The biaxial strain in the (10-10) plane at which AlN (wurtzite) reaches a given maximum zone-centre phonon frequency without LO shift

The question here is what biaxial strain in the (10-10) plane brings the maximum zone-centre phonon frequency without LO shift of AlN (wurtzite) to 679.43 cm⁻¹, within 2.00 cm⁻¹. Runs with PBEsol in VASP 6.6.1 are used to find it. Within this data set, results can only be looked up at 0, +1, +2 and +3 %.

The first run, at 0 %, gives 715.28 cm⁻¹. The search started at one end of the available settings. That first value is too high, so the remaining candidates all lie on one side, and +1 % comes next. Its result is 703.11 cm⁻¹. From a straight line through the last two points, the target lies at about +2.9 %. The run at +3 %, which is closest to that, gives 678.61 cm⁻¹. The result is within the tolerance, so the search stops here.